The biaxial strain in the (0001) plane at which Si7SnC8 (P3m1) reaches the wanted volume per atom

Our aim was to tune the biaxial strain in the (0001) plane until the volume per atom of Si7SnC8 (P3m1) came within 0.030 Å³ of 10.900 Å³. All runs were done in VASP 6.6.1 with r2SCAN. The runs were limited to -1.6, -0.8, 0, +0.8 and +1.6 %, so no other settings were available to us.

The run at 0 % comes out at 10.998 Å³. So far the value is too high. We know that stretching a crystal usually gives it more volume, so the next step was -1.6 %, which gave 10.684 Å³. Drawing a straight line through the last two results puts the target near -0.50 %, so we ran the closest available setting, -0.8 %, and got 10.841 Å³. The target of 10.900 Å³ lies between the results for -0.8 % and 0 %, which are neighbouring settings, but neither result is within the tolerance. The closest one is -0.8 % with 10.841 Å³. A straight line between the two results would reach the target at about -0.50 %.